## Matching a required maximum zone-centre phonon frequency without LO shift within a set of crystals that contain indium

This search looked for a crystal among 11 crystals that contain indium whose maximum zone-centre phonon frequency without LO shift was 441.51 cm⁻¹ to within 20.00 cm⁻¹. Each candidate was calculated separately with PBEsol in the unnamed plane-wave code.

Earlier calculations had already given volume per atom for every candidate. These values are listed below.

```
candidate    structure  volume per atom (Å³)
AlGa3In2P6        P3m1                 21.88
InNi2AsO6           R3                 10.22
GaIn3As4            Cm                 26.75
Ga2In3As3P2        R3m                 24.86
In6AsN5           P31m                 17.10
LuAlIn2O6           R3                 11.67
InSiPb        P6_3/mmc                 23.86
Al3In2AsP4         R3m                 22.81
Al2In3As5          R3m                 25.96
InAuTe2          I-42d                 32.62
InSb         CsCl type                 25.93
```

Candidates were picked using a trend seen in earlier results for crystals that contain indium, where those with a larger volume per atom mostly showed a lower maximum zone-centre phonon frequency without LO shift.

GaIn3As4 was calculated first and gave 243.84 cm⁻¹. Being too low, the value called for a crystal with a smaller volume per atom. AlGa3In2P6, at 21.88 Å³, was chosen and gave 443.11 cm⁻¹. This crystal was within the tolerance of the target, and the search ended after two runs.